Runs with MACE-MPA-0 in MACE determine at which share of Ti replaced by Sn the lattice parameter c of Ti3GeO8 (R3m) comes to 30.498 Å, within 0.080 Å. Results can be obtained for 0, 33.3, 66.7 and 100 %, but not for intermediate or other settings.

At 33.3 %, the first run yields 29.279 Å. Since the value is too low and one point gives no direction, 66.7 % is tried next, giving 29.845 Å. The direction was right, the step too short. A run further on, at 100 %, gives 30.479 Å. With the target of 30.498 Å met within tolerance, no further run is needed. The search took three runs.